The pressure is sought at which the minimum direct gap of KAgBr2 (P-3m1) comes to 3.968 eV, to within 0.008 eV. Runs use PBE0 with PySCF 2.15.1. The geometries were relaxed with r2SCAN prior to these calculations. The entries for this crystal cover 0, 1, 2 and 3 GPa and no other settings.

The search begins at 1 GPa with a result of 3.912 eV. This is too low, and one run does not show which way to go, so a second run is made at 0 GPa. It gives 3.860 eV. A linear estimate through the last two points gives about 2.1 GPa, so the next run is at 2 GPa. It yields 3.965 eV. This satisfies the tolerance. No more settings are tried.